Searching crystals of four elements for a target density

We search 12 crystals of four elements for a density of 4.94 g/cm³, within 0.10 g/cm³, calculating one candidate at a time with LDA in SIESTA.

The table gives the mean atomic mass of each candidate, which we know from the start:

| candidate | structure | mean atomic mass (u) |
|---|---|---|
| TaSbP2I2 | P-6m2 | 103.1 |
| Ti2NbMoS8 | P-6m2 | 45.1 |
| AlGaSbP | Pm | 62.4 |
| LiMgPtSn | F-43m | 86.3 |
| ScGe2BiSe5 | R3m | 88.2 |
| AlGaIn4As6 | Cm | 83.8 |
| Mg2Zn5CdO8 | Cm | 38.5 |
| Ba2MgWS6 | Fm-3m | 67.5 |
| InBi2SbS6 | R3m | 84.7 |
| BaNb2PbO6 | P4/mmm | 62.6 |
| YSc2AlN4 | C2/m | 32.7 |
| Mg7ZnTe2Se6 | Amm2 | 60.3 |

For crystals of four elements, earlier results tell us something useful: when the mean atomic mass is higher, the density is mostly higher too. So we let the mean atomic mass steer the search. The first candidate is Ba2MgWS6, which gives 5.11 g/cm³. The result is above the target, so we go for a lower mean atomic mass. With BaNb2PbO6, at 62.6 u, we get 7.90 g/cm³. The rule of thumb fails for BaNb2PbO6, whose result moves away from the target. We note that mean atomic mass isn't all that counts and keep going. Since we're above the target, we try YSc2AlN4, with its lower mean atomic mass of 32.7 u. It gives 4.88 g/cm³. That is the one we want, so we stop the search after three runs.